# Dependence of the ionisation energy of Li2O (antifluorite) on thickness of a film with (311) faces

Calculations with PBEsol in the unnamed plane-wave code locate the thickness of a film with (311) faces that brings the ionisation energy of Li2O (antifluorite) to 3.63 eV, within 0.03 eV. Results are available solely for 5.5, 9.7, 13.8 and 18 Å.

The first run, at 18 Å, gives 4.23 eV. A value above the target at the outermost setting leaves settings on one side only. The next, 9.7 Å, yields 4.18 eV. Continuing in the same direction to 5.5 Å gives 3.65 eV. The target of 3.63 eV is thus met within the tolerance.